This workflow looks for the strain along [001] under uniaxial stress that brings the transverse strain of AgSbS2 (C2/c) to −0.6 %, allowing a deviation of 0.1 %, and answers the question with MACE-MPA-0 calculations in MACE 0.3.16. Runs are possible only at the following settings: -1.5, -0.75, +0.75 and +1.5 %.

The search begins at +0.75 %, where the calculation gives −0.3 %. It is known that a crystal that is stretched in one direction usually shrinks across it. With the value so far too high, the workflow continues on the side this indicates and calculates +1.5 %, which yields −0.6 %. Since the result falls inside the tolerance, the search is complete after two runs.